At which biaxial strain in the (0001) plane does the mean nearest-neighbour distance of NaTiBrN (R3m) come to 2.3456 Å, within 0.0030 Å? We answered this with AM05 calculations in SIESTA 5.4.2. Only -1.5, 0, +1.5 and +3 % are available as settings for the runs.

We started at 0 %. This gives 2.3650 Å. The current result is too high. Because stretching a crystal usually moves its atoms apart, the search moved to −1.5 %, which gave 2.3457 Å. The target was 2.3456 Å, and this result is within the tolerance. The search ended after two runs.